This search covers 11 crystals with the rutile structure. The target is a lattice parameter c of 3.2549 Å, within 0.0200 Å. revTPSS calculations in VASP 6.6.1 are run for one candidate at a time. The following table gives the mean atomic mass of all candidates. These values were available before the search.

| candidate | mean atomic mass (u) |
|---|---|
| WO2 | 71.95 |
| TiO2 | 26.62 |
| SnO2 | 50.24 |
| IrO2 | 74.74 |
| ZrO2 | 41.07 |
| SiO2 | 20.03 |
| RuSe2 | 86.34 |
| RuO2 | 44.36 |
| HfO2 | 70.16 |
| NbO2 | 41.63 |
| GeO2 | 34.88 |

Earlier results for crystals with the rutile structure show that those with a higher mean atomic mass mostly have a larger lattice parameter c. This trend guides the choice of candidates.

First, GeO2 is calculated. The result is 2.8869 Å. The result falls short of the target. So we choose SnO2, whose mean atomic mass is higher at 50.24 u. Its result is 3.2430 Å. The tolerance is met by this crystal. The search took two runs in total.